Among 10 crystals of three elements, we want one whose mean nearest-neighbour distance is 2.464 Å, within 0.030 Å. The mean nearest-neighbour distance is calculated for each candidate in turn, with PBEsol in GPAW.

Each candidate's mean atomic mass is known beforehand and is listed here.

| candidate | structure | mean atomic mass (u) |
|---|---|---|
| FeNi2Sn3 | Cmmm | 88.23 |
| In4Cu3Au | P2/m | 105.86 |
| Zr5VC4 | P-3m1 | 55.51 |
| SrSnP | P4/nmm | 79.10 |
| NbCuO3 | R-3c | 40.89 |
| MgGeN2 | Pna2_1 | 31.24 |
| TlMo3Te3 | P6_3/m | 125.00 |
| MnAgF4 | P-43m | 39.80 |
| Al4CuRh | Cmmm | 45.73 |
| Li2CuSb | F-43m | 49.80 |

The choice is guided by earlier results for crystals of three elements, where a higher mean atomic mass usually came with a larger mean nearest-neighbour distance.

For the first candidate, Li2CuSb, the mean nearest-neighbour distance is 2.712 Å. Above target, so on to MgGeN2, where the mean atomic mass is lower (31.24 u). It gives 1.921 Å. Linear estimate from the last two results: a mean atomic mass of about 43.98 u. Among the candidates left, Al4CuRh is closest (45.73 u) and gives 2.521 Å. A straight line through the last two results puts the target at a mean atomic mass of about 44.35 u. Of the crystals left, NbCuO3 comes nearest, at 40.89 u, and it gives 1.973 Å. Closing note on this search. The results so far, read together with the guiding rule, put the mean atomic mass of the wanted crystal between 40.89 u and 45.73 u. Among the candidates not yet tried, none has a mean atomic mass in that range. Nearest so far: 2.521 Å, for Al4CuRh.